Task: among 11 crystals of space group C2, find one with a formation energy of 0.16 eV/atom ± 0.04 eV/atom. Each candidate is calculated separately with r2SCAN in GPAW. The mean atomic mass of each candidate, known beforehand, is listed below.

```
candidate      mean atomic mass (u)
TiWSi2Ge2                      72.2
Al3GaOs2                       88.5
Si2CO6                         18.2
CoRu4Mo3                       93.9
HfWSi2Ge2                      94.0
ZrWSi2Ge2                      79.4
Cd4GeSn3As8                    92.4
Al3GaCd2S8                     45.1
Nb4AsP3                        67.4
AlGaCu2Te2Se2                  79.6
Li2Ga2TeSe3                    64.7
```

The mean atomic mass serves as a guide here, since earlier results for crystals of space group C2 show that a higher mean atomic mass mostly comes with a higher formation energy.

The calculation for AlGaCu2Te2Se2, the first candidate, yields -0.51 eV/atom.

Since that is too low, CoRu4Mo3, with a higher mean atomic mass of 93.9 u, is next. Result: 0.14 eV/atom.

This crystal matches the target value 0.16 eV/atom, so the search stops after two runs.